The aim here is to find the strain along [001] under uniaxial stress that gives InSe (I4/mcm) a band gap of 0.491 eV, within 0.005 eV. I ran the calculations with LAK in VASP. The structures used here had already been relaxed with r2SCAN. The available settings are -3, -2, -1 and 0 %. No runs are possible between or beyond these values.

I began with a run at −2 % and got 0.419 eV.

The result lies below the target, but one run says nothing about the direction, so I added a run at −3 %. That gave 0.385 eV.

A straight line through the last two runs reaches the target at about +0.1 %. The nearest setting available is 0 %, and it gave 0.490 eV.

With 0.490 eV at 0 %, the target of 0.491 eV is met. The search took three runs.